We are looking for a crystal among 13 crystals of space group R3m with a minimum direct gap of 1.42 eV, give or take 0.08 eV. Each candidate is calculated in turn with PBE+D3(BJ) in CP2K 2026.2. The structures used here come from an earlier relaxation with PBEsol. For each candidate the mean atomic mass is already available:

```
candidate	mean atomic mass (u)
MgZnO2	30.4
GaInN2	53.1
B2SbP	43.6
Al2AsP	40.0
Mg2Zn3O5	32.5
Ga5As3P2	63.5
Al4InP5	37.8
CuAgBr2	82.8
MgZn3SeS3	49.4
Mg5Zn3O8	27.9
Ga5As4P	67.9
MgZn3O4	35.6
Al4SbAsP2	45.8
```

Earlier results for crystals of space group R3m show that those with a higher mean atomic mass mostly have a smaller minimum direct gap. We use that to pick the next candidate. The first candidate is Mg2Zn3O5, and its minimum direct gap comes out as 1.24 eV. The result is below the target, so we move to a lower mean atomic mass and try Mg5Zn3O8, at 27.9 u. It gives 2.35 eV. A linear estimate from the last two results points to a mean atomic mass of roughly 31.8 u. The closest remaining candidate is MgZnO2, at 30.4 u, which gives 1.65 eV. After three runs, the search ends without a hit. The results and the search rule point to a mean atomic mass between 30.4 u and 32.5 u for the crystal we are after, and no candidate left on the list sits there. Closest result: Mg2Zn3O5, with 1.24 eV.